## Step by step: reaching a chosen minimum direct gap in Y2Sc2InN5 (R3m) by changing the biaxial strain in the (11-20) plane

Using PBE in VASP, we calculate the minimum direct gap of Y2Sc2InN5 (R3m) at several settings of the biaxial strain in the (11-20) plane, looking for the one that gives 1.146 eV within 0.005 eV. Runs are available at -4.5, -3, -1.5 and 0 % and at no other settings.

We start at 0 % and get 1.238 eV. The value from the first run, made at the end of the range, is too high. The remaining settings all lie on one side, so -3 % comes next. It yields 1.174 eV. The straight line through our last two points crosses the target near -4.3 %. Running at -4.5 %, the closest setting, gives 1.143 eV. This result is close enough to the target, so the search stops after three runs.